We want the biaxial strain in the (001) plane that brings the mean nearest-neighbour distance of MgSiAs2 (I-42d) to 2.4184 Å, to within 0.0010 Å. Calculations with PBEsol in VASP are used to find it. Calculations are available only at the following settings: -3, -1.5, 0, +1.5 and +3 %.

We start at 0 % and obtain 2.4249 Å. The current value is too high. Since stretching a crystal usually moves its atoms apart, the next setting has to lie on the side that corrects this, which is -3 %. It gives 2.4108 Å. A straight line through the last two runs reaches the target at about -1.4 %. The nearest setting available is -1.5 %, which gives 2.4180 Å. This meets the target within the tolerance, and the search is complete after three runs.